### WMoSi3Ge (P4mm): finding the biaxial strain in the (001) plane that gives the wanted volume per atom

Question: at which biaxial strain in the (001) plane does the volume per atom of WMoSi3Ge (P4mm) reach 14.049 Å³, within 0.040 Å³? Calculations with PBE in VASP are used to find out. We can set up runs at 0, +1.2, +2.4 and +3.6 % and at no other setting.

First run at +3.6 %: 14.922 Å³. Stretching a crystal usually gives it more volume. With the value too high, that points to +2.4 % as the next setting. Result: 14.630 Å³.

A straight line through the last two runs reaches the target at about 0.0 %. The nearest available setting is 0 %, which gives 14.072 Å³. This meets the target of 14.049 Å³. Search ends.